We search 9 crystals of three elements for a density of 5.914 g/cm³. The tolerance is 0.200 g/cm³. Candidates are calculated one at a time with MACE-MPA-0+D3(BJ) in MACE. The mean atomic mass is available for all candidates:

| candidate | mean atomic mass (u) |
|---|---|
| SrCa2S3 (P-3m1) | 43.99 |
| SrTiO3 (I4/mcm) | 36.70 |
| K2GeF6 (P-3m1) | 29.42 |
| Mo2TeSe3 (Pmm2) | 92.74 |
| Mg2CdAs2 (P-3m1) | 62.17 |
| KNbO3 (Amm2) | 36.00 |
| Ag3AsO3 (R3c) | 63.79 |
| Bi3SbTe6 (R3m) | 151.43 |
| NbGaC2 (P6_3mc) | 46.66 |

The trend holds within crystals of three elements. Earlier results link a higher mean atomic mass to a higher density in most cases. So the mean atomic mass guides the choice. Starting with Ag3AsO3, we obtain 7.623 g/cm³. We are above the target. We pick a crystal with a lower mean atomic mass. That is K2GeF6, with 29.42 u, and it gives 3.387 g/cm³. Drawing a straight line through the last two results gives about 49.92 u for the mean atomic mass. Of those left, NbGaC2 (46.66 u) is nearest: 5.848 g/cm³. This crystal is the one sought. The search took three runs.